# Tuning the volume per atom of C (diamond) by share of C replaced by Ge

For C (diamond), the share of C replaced by Ge that gives a volume per atom of 5.364 Å³, within 0.600 Å³, is sought with GFN1-xTB calculations in tblite. The search is limited to runs at 0, 12.5, 50, 87.5 and 100 %.

The search starts at 12.5 % and gets 7.133 Å³. This is above the target. To find the direction, a second run follows at 87.5 %, giving 21.261 Å³. On a straight line through the last two points, the target lies at about 3 %. A run at the nearest setting, 0 %, gives 5.566 Å³. This is within tolerance of the target, 5.364 Å³, and the search ends after three runs.